For AlBO3 (R-3c), I want to know at which biaxial strain in the (0001) plane the band gap equals 8.04 eV to within 0.01 eV. I run GPAW with HSE06@PBE at a series of settings to find out. All structures were relaxed beforehand with PBEsol, and I kept them fixed for the calculations reported here. Runs are possible only at -3, -1.5, 0, +1.5 and +3 %, so the answer has to come from these settings.

At 0 % I get 7.98 eV. That is too low, but from one run I cannot yet say which way the setting should change. A second run at −3 % gives 8.06 eV.

With the target bracketed by −3 % and 0 %, I chose −1.5 % between them. The result is 8.04 eV. This meets the target within the tolerance, so I concluded the search after three runs.